Using PBEsol in VASP 6.6.1, we go through 8 crystals with the rock-salt structure one by one, looking for a lattice parameter a of 6.2021 Å within 0.0500 Å. We already have the mean atomic mass for all candidates, as listed below.

```
candidate  mean atomic mass (u)
WP                        107.4
TlH                       102.7
ScC                        28.5
SnPb                      163.0
InS                        73.4
AgF                        63.4
EuTe                      139.8
SbTe                      124.7
```

Past results for crystals with the rock-salt structure point the way: a higher mean atomic mass has mostly come with a larger lattice parameter a, and the choice follows from that.

We start with EuTe, which gives a lattice parameter a of 6.3716 Å. The result is too high, so the next mean atomic mass should be lower. SbTe has 124.7 u. It gives 6.2372 Å. That fits the target of 6.2021 Å, so this crystal is the answer.